Crystals that contain fluorine: looking for a suitable refractive index

The question was which of 10 crystals that contain fluorine has a refractive index of 1.484, to within 0.010. I calculated the refractive index for one candidate at a time with PBEsol in VASP. Bear in mind that the structures were relaxed with a different method, PBE, before these runs. Here are the band gaps of the candidates, as known from previous calculations:

```
candidate	band gap (eV)
RbMgF3 (cubic perovskite)	6.728
MgF2 (rutile)	6.641
Sr3CdF8 (Pm-3m)	4.610
Rb2CaMgF6 (Fm-3m)	6.578
CdF2 (rutile)	2.739
CsCdF3 (cubic perovskite)	3.077
BeF2 (P3_121)	8.166
SrCa2F6 (I4/mmm)	6.715
K2SiF6 (Fm-3m)	7.108
BaSr3F8 (Pm-3m)	6.347
```

Earlier results for crystals that contain fluorine show that those with a larger band gap mostly have a lower refractive index, and I used that to guide the choice.

The search began with K2SiF6, giving 1.363. Since the result is below the target, I picked Sr3CdF8, whose band gap is smaller, at 4.610 eV. It came out at 1.545. Since the result is above the target, I picked Rb2CaMgF6, whose band gap is larger, at 6.578 eV. It came out at 1.477. So this is the crystal in question, and the search ended after three runs.